## Finding the share of Te replaced by Se at which NaSc2AgTe4 (P4/mmm) reaches a target formation energy

The task is to tune the share of Te replaced by Se for NaSc2AgTe4 (P4/mmm) until its formation energy is -0.8944 eV/atom, give or take 0.0200 eV/atom. Each run is a PBE calculation in VASP 6.6.1. The available settings are 0, 25, 50, 75 and 100 %. No other values can be run.

At 100 %, the first run gives -1.1619 eV/atom.

As the first run was made at an end of the range and fell short, there is just one direction left to explore. Trying 50 % gives -0.9686 eV/atom.

The linear estimate from the last two runs is about 31 %. We take 25 %, the closest available setting. The result is -0.8922 eV/atom.

Close enough. The search stops after three runs.